We ask which of 11 single layers has an electron affinity of 5.116 eV, within 0.080 eV. The electron affinity is calculated with LDA in CP2K, one candidate at a time.

Each candidate's band gap is known from earlier calculations. These values are shown below.

| candidate | band gap (eV) |
|---|---|
| GaP | 1.35 |
| ZrCl2 | 0.54 |
| ZnCdBr4 | 3.40 |
| AlClO | 6.12 |
| BP | 0.83 |
| ScSbTe3 | 0.33 |
| AlP | 2.25 |
| Bi3SbTe3Se3 | 0.46 |
| GaSBr | 1.35 |
| CrBrO | 0.36 |
| GaBiTe2Se | 0.62 |

Earlier results for single layers show that those with a larger band gap mostly have a smaller electron affinity. This trend guides the choice among the candidates.

For AlP, the first candidate, the calculated electron affinity is 3.234 eV. Being below the target, this result leads us to ScSbTe3, which has a smaller band gap of 0.33 eV. The calculation returns 5.132 eV. This crystal is therefore the one being looked for, and the search stops.